## Screening films that contain zinc for a target minimum direct gap

Our goal is a crystal with a minimum direct gap of 1.295 eV, within 0.080 eV, among 12 films that contain zinc. With PBEsol in the unnamed plane-wave code, we calculate one candidate at a time until we find one.

For every candidate the mean nearest-neighbour distance is known from earlier calculations, and the table below summarises these values.

```
candidate          crystal structure                     film  mean nearest-neighbour distance (Å)
MgZn4SeS4(11-20)                 R3m                    7.7 Å                                2.294
SrZn2Sb2(11-20)                P-3m1                    9.0 Å                                2.765
Mg2ZnO3(11-20)                 P-3m1                    9.0 Å                                2.032
ZnSiSb2(11-20)                   R3m                    4.3 Å                                2.517
Zn5Te4Se(11-20)                  R3m                    4.2 Å                                2.500
Zn3Hg3Te2Se4(100)                  –  11 Å, Te at the surface                                2.501
TaZn2N3(100)                  Cmc2_1                   14.6 Å                                1.938
SrZnCdAs2(11-20)                P3m1                    6.5 Å                                2.626
HgZnTe2(11-20)                   R3m                    4.4 Å                                2.611
Na2HfZnO4(010)                  C2/m                    4.7 Å                                2.038
Zn3Hg2Se5(100)                  Imm2                    6.2 Å                                2.445
Zn4CdTeSe4(010)                 Imm2                    8.2 Å                                2.445
```

For films that contain zinc, earlier results suggest that a larger mean nearest-neighbour distance mostly goes with a smaller minimum direct gap. This trend helps us decide which candidate to try next.

The calculation for Zn3Hg3Te2Se4(100), our first candidate, yields 0.469 eV.

Because the value is below the target, we look for a smaller mean nearest-neighbour distance and take MgZn4SeS4(11-20) (2.294 Å). Its result is 2.422 eV.

Too high. A crystal with a larger mean nearest-neighbour distance should bring us closer, so we try Zn3Hg2Se5(100) with 2.445 Å, which gives 1.311 eV.

This is the crystal we wanted, found after three runs.